Search over pressure for a target density of TaNbCo5Ru (Pmm2)

Calculations with PET-MAD-S 1.6 in UPET were used to find at which pressure the density of TaNbCo5Ru (Pmm2) came to 11.61 g/cm³, within 0.02 g/cm³. The settings open to the runs were limited to 0, 2.5, 5 and 7.5 GPa.

A first run was made at 0 GPa, giving 11.37 g/cm³.

The value so far was too low. Since pressure raises the density, the next run used 5 GPa, which gave 11.61 g/cm³. This met the target within the tolerance. In all, two runs were made.